# The mean nearest-neighbour distance of BAs (zinc blende) as a function of strain along [111] under uniaxial stress

This section determines the strain along [111] under uniaxial stress at which BAs (zinc blende) attains a mean nearest-neighbour distance of 2.0428 Å, within 0.0005 Å, using GFN1-xTB calculations carried out in tblite 0.8.0. Calculations are available at 0, +1.5, +3 and +4.5 % and at no other settings.

Starting at 0 % gives a value of 2.0393 Å. With the current result too low, the next step follows from the fact that stretching a crystal usually moves its atoms apart. That step is +1.5 %, and its value is 2.0429 Å. That is close enough to the target of 2.0428 Å, so no further run is needed.